Calculations with MACE-MPA-0 in MACE 0.3.16 are used to search 16 crystals of space group P4/mmm. The target is a transverse speed of sound of 2.1 km/s, with a tolerance of 0.1 km/s. One candidate is calculated at a time. For every candidate, the mean atomic mass is already known. The table lists it.

| candidate | mean atomic mass (u) |
|---|---|
| TiTaW2 | 149.12 |
| Y2PN | 55.70 |
| TiTaCN | 63.71 |
| Hf2SnPbO6 | 77.89 |
| CdFeCo2 | 71.53 |
| Co7Cu | 59.51 |
| HfAl2GeO6 | 40.11 |
| CaMnPBr | 51.47 |
| ZnNiRu2 | 81.55 |
| Sr2AlBiO6 | 50.72 |
| CaRu2PbO6 | 54.54 |
| FeNiAu2 | 127.12 |
| K2TaSbO6 | 47.69 |
| Sc2PBr3 | 60.10 |
| TaNbMo6 | 106.19 |
| Nb2FeRu | 85.68 |

Earlier results for crystals of space group P4/mmm show a pattern. Those with a higher mean atomic mass mostly have a lower transverse speed of sound. This guides the choice of candidates.

First, Sc2PBr3 is calculated. Its transverse speed of sound is 2.9 km/s.

Too high. We move to a higher mean atomic mass and select Nb2FeRu, with 85.68 u. There the value is 2.1 km/s.

With this result the target is met. The search ends here.